Calculations with AM05, run in SIESTA 5.4.2, were set up to find the share of La replaced by Li at which the mean nearest-neighbour distance of La (fcc) reached 3.456 Å, give or take 0.040 Å. Only a fixed set of settings was available for the simulations: 0, 25, 75 and 100 %.

The search began at 100 %, which gave 3.054 Å. The first run had used the setting at one end of the range, and its value came out too low. That left only settings on one side, so the next run used 75 %, which gave 3.356 Å.

That step went the right way but not far enough, so the next run was at 25 %, further on. It gave 3.569 Å. In the end the target of 3.456 Å was bracketed but not met. The results for the neighbouring settings 25 % and 75 % both fell outside the tolerance, with 75 % nearer at 3.356 Å. Joining them with a straight line gave an estimate of about 52 % for the point where the target would be reached.